Calculations with PBEsol, run in SIESTA 5.4.2, are used to find the biaxial strain in the (0001) plane that brings the mean nearest-neighbour distance of ZnHgSeS (R3m) to 2.419 Å, allowing 0.001 Å either way. The calculations can only be run at a fixed set of settings, however: -1, -0.5, 0, +0.5 and +1 %.

A first calculation at −0.5 % comes out at 2.415 Å. So far the value is too low. Since stretching a crystal usually moves its atoms apart, the next setting to try is +0.5 %, which gives 2.422 Å. A linear estimate from the last two runs points to roughly +0.07 %, so the next run is at 0 %, the nearest available, giving 2.419 Å. The result is within the tolerance, so the search finishes after three runs.